Using LDA in CP2K, we calculate the in-plane stress of CdO (zinc blende) at several settings of the biaxial strain in the (001) plane, looking for the one that gives -0.243 GPa within 0.050 GPa. Runs are available at -1.5, -0.75, +0.75 and +1.5 % and at no other settings.

Our starting point is -1.5 %, which gives -0.542 GPa.

Our current value is too low. Because more stretching needs more tensile stress, the next run uses +0.75 %, and the result is 0.210 GPa.

From a linear estimate through the last two runs we get about -0.61 %, so we run at the nearest available setting, -0.75 %. It gives -0.247 GPa.

That result is close enough to -0.243 GPa, and we can stop.

To close this part, the following table gathers all the runs in the order they were carried out.

| strain (%) | in-plane stress (GPa) |
|---|---|
| -1.5 | -0.542 |
| 0.75 | 0.210 |
| -0.75 | -0.247 |